I looked among 11 crystals of space group I4/mmm that contain oxygen for a minimum direct gap of 3.2 eV, within 0.1 eV. The minimum direct gap was calculated for one candidate after another, with r2SCAN in VASP. Earlier calculations give the volume per atom of all candidates, as listed below.

\begin{tabular}{lr}
\hline
candidate & volume per atom (Å³) \\
\hline
Y2Ti2S2O5 & 14.9 \\
K2Na2I2O & 30.9 \\
Sr2ZrO4 & 15.5 \\
Mg4ZnO5 & 9.3 \\
Ca4P2O & 21.8 \\
Ca2SiO4 & 10.6 \\
Hf2N2O & 17.2 \\
Sc2SeO2 & 14.8 \\
AlO & 12.7 \\
Na2La2Si3O10 & 10.7 \\
GeO2 & 21.3 \\
\hline
\end{tabular}

For crystals of space group I4/mmm that contain oxygen, earlier results indicate that a larger volume per atom mostly goes with a smaller value of minimum direct gap, and I chose the candidates with this in mind.

A first run for Y2Ti2S2O5 gives 1.2 eV. That is too low, so I turned next to a crystal with a smaller volume per atom: Mg4ZnO5, whose volume per atom is 9.3 Å³. It gives 4.5 eV. A straight line through the last two results puts the target at a volume per atom of about 11.5 Å³. Of the remaining candidates, Na2La2Si3O10 comes nearest, at 10.7 Å³. It gives 4.3 eV. Since the result is too high, the next candidate has a larger volume per atom. I chose Sc2SeO2 (14.8 Å³), which gives 2.5 eV. The linear estimate from the last two results is a volume per atom of about 13.2 Å³. Among the remaining crystals, AlO with 12.7 Å³ is nearest, and its result is 3.6 eV. I made five runs in total and did not find the crystal I was looking for. By the rule behind the search and the values obtained, its volume per atom should lie between 12.7 Å³ and 14.8 Å³. None of the candidates left untried falls in that window. The nearest value came from AlO, with 3.6 eV.